At which biaxial strain in the (010) plane does Si7Ge3SnC5 (Pm) reach a mean nearest-neighbour distance of 2.0065 Å, within 0.0007 Å? This is answered with PBEsol calculations in VASP. Only the settings -1.5, -0.75, 0, +0.75 and +1.5 % are available for calculation.

The search starts at 0 %, which gives 2.0138 Å. The last result was too high. The relevant physical fact is that stretching a crystal usually moves its atoms apart. Accordingly, -0.75 % was chosen next. This run gave 2.0095 Å. From a straight line through the last two results, the target lies at about -1.27 %. The next run is at -1.5 % and gives 2.0068 Å. The target is met within the tolerance. The search ends with this run.